The goal here is to find, among 13 crystals that contain antimony, a crystal with a density of 6.26 g/cm³, within 0.10 g/cm³. Each candidate is calculated separately with MACE-MPA-0 in MACE 0.3.16.

For every candidate, the mean atomic mass is already known. It is given in the following table.

```
candidate   structure  mean atomic mass (u)
Sr2Sb2S3O2       C2/m                 60.77
AgSbS2           R-3m                 73.44
TlCdSbS           R3m                117.65
GaIn3SbN3        Pmm2                 72.25
Sr4Bi3Sb4P       I4mm                124.62
CuAgSb2Se4     Pmn2_1                 91.35
SrCu2Sb2        P-4m2                 91.65
Na4PtRuSb4       C2/m                 87.52
Al5Sb2P3          R3m                 47.14
Al7Sb3P4          R3m                 48.43
Al5SbAs4        I-4m2                 55.64
LaSbTe3        P2_1/m                128.69
Ga2BiSb           R3m                117.55
```

Earlier results for crystals that contain antimony show that those with a higher mean atomic mass mostly have a higher density. We use this to guide the choice of the next candidate. The first candidate is Sr2Sb2S3O2, with a density of 4.47 g/cm³. The value falls short of the target, so we go to a higher mean atomic mass. For Ga2BiSb (mean atomic mass 117.55 u), the result is 6.25 g/cm³. This crystal is the one we were looking for, so the search ends after two runs.